Candidates for a target ionisation energy among films that contain aluminium

Candidates: 11 films that contain aluminium. The ionisation energy of each is calculated in turn with r2SCAN in VASP until one reaches 7.29 eV within 0.05 eV. The crystal structures were relaxed beforehand with a different method, PBEsol.

Band gap for each candidate, from earlier calculations:

```
candidate           crystal structure                    film  band gap (eV)
Al2SbP(11-20)                     R3m                   8.2 Å            1.1
GaAlN2(11-20)                       –  8 Å, Ga at the surface            2.6
AlIn4As5(100)                   I-4m2                   4.3 Å            1.8
Al2O3(0001)                    P3_121                   8.3 Å            4.2
AlGa2In2P5(11-20)                 R3m                   4.0 Å            2.2
AlAgS2(110)                     I-42d                   9.9 Å            2.5
Al5SbAs4(11-20)                   R3m                   8.2 Å            1.2
Al4InAs2P3(100)                  Imm2                   8.0 Å            1.4
Al3In2B5N10(11-20)                  –  7 Å, In at the surface            0.9
InAlSb2(11-20)                    R3m                   9.0 Å            1.0
AlGa2AsP2(010)                     Cm                   7.8 Å            1.4
```

For films that contain aluminium, earlier results show that those with a larger band gap mostly have a higher ionisation energy. The next candidate is chosen on this basis.

Candidate 1: GaAlN2(11-20). Result: 5.93 eV. To raise the value, a crystal with a larger band gap is taken: Al2O3(0001), at 4.2 eV. Its result is 7.30 eV. This crystal is the one sought. The search is complete.